**Adjusting the volume per atom of SiGeO4 (P2_12_12) by pressure**

We want to find the pressure at which the volume per atom of SiGeO4 (P2_12_12) comes to 8.444 Å³, to within 0.010 Å³, and use PET-OMAD-S calculations in UPET for this purpose. We cannot choose the setting freely, because runs are possible only at 0, 2, 4 and 8 GPa.

At 8 GPa, the starting point, the result is 8.217 Å³. As pressure lowers the volume per atom, and the present value is too low, the search moves towards 4 GPa. With this setting we obtain 8.329 Å³.

The linear estimate from the last two runs is about −0.1 GPa. The nearest available setting is 0 GPa, and there the value is 8.451 Å³. With this value inside the tolerance, the search is complete after three runs.